Picking one of the crystals of space group I4/mcm by its mean nearest-neighbour distance

Which of 12 crystals of space group I4/mcm has a mean nearest-neighbour distance of 2.201 Å, within 0.030 Å? To find out, I calculated the mean nearest-neighbour distance for one candidate at a time. I used PET-OMAD-S in UPET. The mean atomic mass does not need to be calculated. The table lists it for every candidate.

```
candidate,mean atomic mass (u)
Nb5Si3,69
Sr5Ge3H,73
Hf2Ga,142
Nb5Sn3,103
La3In4Ge,119
LaAlO3,43
TiZnO3,32
Nb5Ge3,85
ScAlO3,24
Mn2P,47
Mo5SiB2,66
V5PbB2,60
```

We use a trend to guide the search. For crystals of space group I4/mcm, earlier results link a higher mean atomic mass to a larger mean nearest-neighbour distance in most cases.

The first candidate is TiZnO3. Its mean nearest-neighbour distance comes out as 1.969 Å. This result is too low. So the next candidate should have a higher mean atomic mass. I chose V5PbB2, with a mean atomic mass of 60 u. It gives 2.209 Å. The target of 2.201 Å is met within the tolerance. The search over crystals took two runs.